## Which pressure brings SiO2 (P6_322) to the target maximum zone-centre phonon frequency without LO shift?

The aim is to find the pressure at which SiO2 (P6_322) reaches a maximum zone-centre phonon frequency without LO shift of 1314 cm⁻¹, to within 4 cm⁻¹. We use PBE calculations, run in Quantum ESPRESSO. The settings we can compute are limited to 0, 2, 4, 6 and 8 GPa.

The first run, at 0 GPa, gives 1226 cm⁻¹. A first run at the outermost setting gave a value that was too low. The only way to go from there is toward the other end, so we tried 4 GPa next and got 1274 cm⁻¹. A linear estimate based on the last two runs gives about 7.3 GPa. The closest available choice is 8 GPa, which yields 1314 cm⁻¹. This is close enough to the target of 1314 cm⁻¹, and the search ends after three runs.